Let's find which thickness of a hydrogen-capped film with (100) faces brings the band gap of Si3Sn (P2/m) to 0.57 eV, within 0.05 eV. The calculations use LDA in CP2K. One thing to keep in mind: the structures were relaxed beforehand with a different method, r2SCAN. We can only run the calculation at a fixed set of settings, namely 5.7, 11.4, 17.1 and 22.8 Å.

The first run, at 5.7 Å, gives 1.34 eV. So the opening run was at the edge of the range, and it gave too high a value. There is no room to go further out, which means every remaining candidate is on one side. We take 11.4 Å next and get 0.56 eV. That is within the tolerance, so the search ends here, after two runs.